The maximum zone-centre phonon frequency without LO shift of crystals of two elements: a targeted search

We look for a crystal among 8 crystals of two elements whose maximum zone-centre phonon frequency without LO shift is 230.9 cm⁻¹, to within 3.0 cm⁻¹. Each candidate is calculated separately with SOGGA, using VASP 6.6.1. Before the search, the mean atomic mass of each candidate is available. The values are these:

\begin{tabular}{lrr}
\hline
candidate & structure & mean atomic mass (u) \\
\hline
Ta3W & Fm-3m & 182 \\
V3W & Fm-3m & 84 \\
InAs & zinc blende & 95 \\
CoSn & NiAs type & 89 \\
Cu2O & Pn-3m & 48 \\
ZnSe & zinc blende & 72 \\
WMo3 & Fm-3m & 118 \\
Nb3W & Fm-3m & 116 \\
\hline
\end{tabular}

Among crystals of two elements, a higher mean atomic mass mostly goes with a lower maximum zone-centre phonon frequency without LO shift, as earlier results show. We use this to choose which candidate to calculate. Run 1: InAs, which gives 211.2 cm⁻¹. That is too low, so a crystal with a lower mean atomic mass is next: CoSn, with a mean atomic mass of 89 u. It gives 232.4 cm⁻¹. That meets the target of 230.9 cm⁻¹, so the search stops with this crystal.